### Selection by density of states near the Fermi level within a set of crystals that contain gold

We look for a crystal among 9 crystals that contain gold whose density of states near the Fermi level is 0.715 states/eV per atom, to within 0.010 states/eV per atom. Each candidate is calculated in turn, using HSE06 in VASP. All calculations start from structures that r2SCAN had already relaxed. Each candidate's mean atomic mass is already known. The table below shows these values.

| candidate | structure | mean atomic mass (u) |
|---|---|---|
| CdAu2GeSe4 | Amm2 | 112 |
| CaAuSb | P6_3mc | 120 |
| AuPt3 | Cmmm | 196 |
| AuSn | CsCl type | 158 |
| LuAuSi | P-6m2 | 133 |
| Au4TeSe5 | I4/m | 131 |
| AlAuSe2 | R3m | 95 |
| NbAu2 | P6/mmm | 162 |
| Au2GeSe3 | Imm2 | 117 |

Within crystals that contain gold, the mean atomic masses and densities of states near the Fermi level from earlier results mostly rise together. A higher mean atomic mass thus points to a higher density of states near the Fermi level. This guides which candidate is tried next.

Candidate one is NbAu2. Its calculated density of states near the Fermi level is 0.215 states/eV per atom. Too low, so we move to a higher mean atomic mass. The candidate is AuPt3, at 196 u. The calculation yields 0.714 states/eV per atom. This is the crystal that was looked for. No further candidates need to be checked.